The study seeks the share of Zr replaced by Hf at which ZrWN2 (P-6) has a density of 11.914 g/cm³, within 0.200 g/cm³. We run MACE-MPA-0 in MACE to find it. Runs are available at 0, 33.3, 66.7 and 100 % and at no other setting.

Our first run uses 66.7 % and returns 12.983 g/cm³.

Too high so far. Lacking a direction from a single run, we calculate at 0 % and obtain 10.845 g/cm³.

A straight line through the two latest points meets the target near 33 %. At 33.3 %, the closest available setting, we obtain 11.848 g/cm³.

This falls inside the tolerance, and no further run is needed.